I looked for the strain along [0001] under uniaxial stress that gives Ta2Nb2VMoN6 (P-6) a density of 9.745 g/cm³, allowing 0.008 g/cm³ either way. The calculations use r2SCAN in VASP. The available runs cover 0, +1, +2 and +3 % and nothing in between.

The run at 0 % comes out at 9.803 g/cm³. With the value too high, I used what is known from physics: stretching a crystal usually lowers its density. That pointed me to +2 %, and the run gave 9.689 g/cm³.

From a straight line through the last two runs I expect the target near +1.0 %, so I go to +1 %, the closest available. The result is 9.745 g/cm³. That is within the tolerance, so I ended the search here after three runs.